The aim is to find, among 8 crystals that contain sulfur, one whose density equals 3.855 g/cm³ within 0.200 g/cm³. Candidates are calculated one at a time with GFN1-xTB, using tblite. For each candidate, the mean atomic mass is available in advance, as listed below.

| candidate | structure | mean atomic mass (u) |
|---|---|---|
| TiNbS4 | Cmmm | 44.84 |
| WS3 | P6/mmm | 70.00 |
| W4Se7S | Pm | 110.02 |
| W3MoS8 | Pmm2 | 75.33 |
| TaWMo2S8 | P-6m2 | 67.76 |
| WMoS4 | P-3m1 | 68.01 |
| WSeS | P6_3mc | 98.29 |
| WSeS | P-6m2 | 98.29 |

The choice of candidates follows a trend from earlier results for crystals that contain sulfur: a higher mean atomic mass mostly comes with a higher density.

The first candidate is WMoS4, with a calculated density of 6.531 g/cm³. This is above the target, so a crystal with a lower mean atomic mass is next: TiNbS4, with 44.84 u. It gives 3.995 g/cm³. This crystal is therefore the one sought, found after two runs.